Among 10 crystals of three elements, I am looking for one with a Young's modulus of 172.0 GPa, within 9.0 GPa. I calculate the Young's modulus one candidate at a time with PBE in VASP.

For each candidate, the volume per atom from earlier calculations is listed below.

| candidate | volume per atom (Å³) |
|---|---|
| Mg2PCl (P3m1) | 22.018 |
| Ni2SiGe (Pmn2_1) | 12.976 |
| FeTeS (P2_1/c) | 17.301 |
| Y3GaN4 (P-43m) | 16.622 |
| LiZnN (P-43m) | 10.384 |
| Sc4AlN5 (C2/m) | 10.970 |
| BaAg2Se2 (I4/mmm) | 25.388 |
| ZrTaGe2 (Pmmm) | 18.140 |
| Zn5BeO6 (P31m) | 11.306 |
| AlIn3N4 (Pmmm) | 11.984 |

Earlier results for crystals of three elements indicate that the Young's modulus tends to be lower when the volume per atom is larger, so I chose candidates with this in mind.

First I calculated Sc4AlN5, and the Young's modulus is 360.3 GPa.

Since the result is too high, I moved to Mg2PCl, whose volume per atom is larger at 22.018 Å³. The result is 40.0 GPa.

Drawing a straight line through the two latest results suggests a volume per atom of roughly 17.465 Å³. The closest remaining crystal is FeTeS, at 17.301 Å³, which yields 173.7 GPa.

This crystal meets the target of 172.0 GPa, and I stopped the search here.